This section determines the biaxial strain in the (001) plane at which Si5SnC6 (Pm) has a volume per atom of 11.55 Å³, within 0.03 Å³, using GFN1-xTB in tblite 0.8.0. Only the following settings are available for the runs: -1.5, -0.75, 0, +0.75 and +1.5 %.

At +1.5 %, the first run gives 11.82 Å³. Because stretching a crystal usually gives it more volume, a value that is too high calls for a move toward 0 %. The run there gives 11.54 Å³. Since the result falls within the tolerance of the target, the search ends.